The search looks for the biaxial strain in the (0001) plane that brings the density of BaTiO3 (R3m) to 5.884 g/cm³ within 0.020 g/cm³, using PBEsol calculations in VASP 6.6.1. The available settings are 0, +1.5, +3 and +4.5 %. Runs at other settings are not possible.

At 0 %, the first calculation gives 6.025 g/cm³. It is known that stretching a crystal usually lowers its density. As the value so far is too high, +1.5 % is chosen next and yields 5.874 g/cm³. The tolerance is met, which completes the search after two runs. An exact value of 5.884 g/cm³ would lie at about +1.40 %, by interpolation.